The aim is to find the biaxial strain in the (001) plane at which Ga3In3Se4S2 (Cm) has a density of 5.14 g/cm³, within 0.01 g/cm³. Each run is a PBE+D3(BJ) calculation in VASP 6.6.1. The available settings are -2.25, -1.5, -0.75 and 0 %, and no others can be run.

The first setting is 0 %, and it gives 5.02 g/cm³. The current result is too low, and stretching a crystal usually lowers its density. The search therefore continues with -0.75 %, which gives 5.08 g/cm³. Drawing a straight line through the last two results puts the target near -1.50 %. The next run is at -1.5 %, the nearest setting available, and gives 5.14 g/cm³. This is within the tolerance, and the search ends after three runs.